## Selecting crystals of two elements by volume per atom

The volume per atom of 11 crystals of two elements is calculated one by one with PET-OMat-S in UPET 0.3.1 until one comes to 8.795 Å³ within 0.700 Å³. For every candidate the mean atomic mass is available beforehand:

| candidate | structure | mean atomic mass (u) |
|---|---|---|
| SiC3 | Fmm2 | 16.0 |
| InSb2 | P6/mmm | 119.4 |
| InBi | R-3m | 161.9 |
| WMo2 | I4/mmm | 125.2 |
| MnP4 | I4/mmm | 35.8 |
| Ir9Mo | P-6m2 | 182.6 |
| Nb2O5 | P2/m | 38.0 |
| Cu3Ir | Fm-3m | 95.7 |
| Al5Mo3 | P4/mmm | 52.8 |
| MoB | Cmcm | 53.4 |
| GaH3 | Fd-3m | 18.2 |

Within crystals of two elements, earlier data link a higher mean atomic mass with a larger volume per atom in most cases. This guides the choice, and the rule is not applied beyond crystals of two elements. The first candidate is GaH3, with a volume per atom of 12.704 Å³. Above target, so a lower mean atomic mass is needed. SiC3, at 16.0 u, gives 8.498 Å³. This matches the target of 8.795 Å³ within the tolerance, so the crystal is the one looked for.